Using UPET with PET-OMat-S, we calculate the transverse speed of sound of one candidate at a time until one of the 12 crystals that contain palladium comes within 0.09 km/s of 2.68 km/s. The mean atomic mass of all candidates is known beforehand and is given in the table.

```
candidate    structure  mean atomic mass (u)
CoNiPd2Pt2      P2_1/m                   120
PdRuSi2         Pmn2_1                    66
Co3NiPdPt         Pmm2                    89
In4CuPd         P4/mmm                   105
Hf2Pd           I4/mmm                   154
PdP2              Pa-3                    56
CaPd         CsCl type                    73
Ni5PdSn2          Pmm2                    80
Zr2PdPtSiGe       Pmm2                    97
InPd2Sn         P4/mmm                   112
LaPd2Si3        P6/mmm                    73
HfCoPdSi2         Cmme                    80
```

Earlier results for crystals that contain palladium show that those with a higher mean atomic mass mostly have a lower transverse speed of sound. We use this to guide the choice. Our first calculation is for InPd2Sn, with a result of 1.35 km/s. That is too low, so we turn to a crystal with a lower mean atomic mass: PdRuSi2, with 66 u. It gives 3.51 km/s. That is too high, so we turn to a crystal with a higher mean atomic mass: Zr2PdPtSiGe, with 97 u. It gives 2.63 km/s. This result agrees with 2.68 km/s within the tolerance, and the search ends with this crystal after three runs.